For Cr2AlC (P6_3/mmc), which biaxial strain in the (0001) plane brings the volume per atom to 10.719 Å³, within 0.020 Å³? We calculate it with PBEsol, using GPAW 26.7.0. The settings we can actually compute are -2.25, -1.5, -0.75 and 0 %, and no others.

The first calculation is at 0 %, and it gives 10.829 Å³. The current value is too high, and stretching a crystal usually gives it more volume. So the next run uses -1.5 %. The result is 10.605 Å³. Drawing a line through the last two points puts the target near -0.74 %. We take -0.75 %, the closest option, and get 10.716 Å³. That is inside the tolerance. No further runs are needed.